This page records a search for the uniaxial strain along z at which the shortest interatomic distance of GaP (zinc blende) comes to 2.353 Å, with a tolerance of 0.001 Å. All runs use r2SCAN in the unnamed code. We can run calculations at -3, -2.5, -2, -1.5, -1 and 0 % and at no other settings.

At 0 %, the first value obtained is 2.360 Å.

As stretching a crystal usually moves its atoms apart, and the result so far is too high, -2 % is tried next. It yields 2.345 Å.

A straight line through the last two runs reaches the target at about -0.93 %. The nearest available setting is -1 %, which gives 2.353 Å.

The result lies within the tolerance, which ends the search after three runs.